Among films that contain magnesium: which crystal has the surface energy we need

Which of 12 films that contain magnesium has a surface energy of 0.468 J/m², within 0.040 J/m²? We calculate the surface energy with r2SCAN in the unnamed plane-wave code, one candidate at a time. From earlier calculations, each candidate has a known mean nearest-neighbour distance. The table collects them.

```
candidate           crystal structure    film  mean nearest-neighbour distance (Å)
Mg2SbN3(100)                   Cmc2_1   5.1 Å                                1.988
Mg2ZnAg(110)                  Heusler   9.4 Å                                2.836
Mg2Zn2HgSe5(100)                I-4m2   6.2 Å                                2.479
Mg4Se3S(11-20)                  P-6m2   4.5 Å                                2.505
MgHgS2(010)                        Cm   4.1 Å                                2.399
Mg4Zn3O7(001)                    C2/m  13.4 Å                                2.044
Mg2ZnSi3N6(010)                    Cm   4.6 Å                                1.751
MgZn2Cd3O6(10-10)                P31m   5.1 Å                                1.953
Mg2Zn3TeSe4(11-20)                R3m   6.2 Å                                2.465
MgZn4O5(110)                   I4/mmm   8.5 Å                                2.112
Mg2SnS3(010)                     Immm  11.0 Å                                2.577
CaMg2Sb2(10-11)                 P-3m1  17.7 Å                                2.885
```

To choose, we use what earlier results show for films that contain magnesium. Those with a larger mean nearest-neighbour distance mostly have a lower surface energy.

Our first calculation is for Mg2ZnSi3N6(010). It gives 1.539 J/m². We are above the target. So we look for a larger mean nearest-neighbour distance. Mg4Se3S(11-20), at 2.505 Å, gives 0.467 J/m². That is close enough to 0.468 J/m². This crystal is the one we wanted.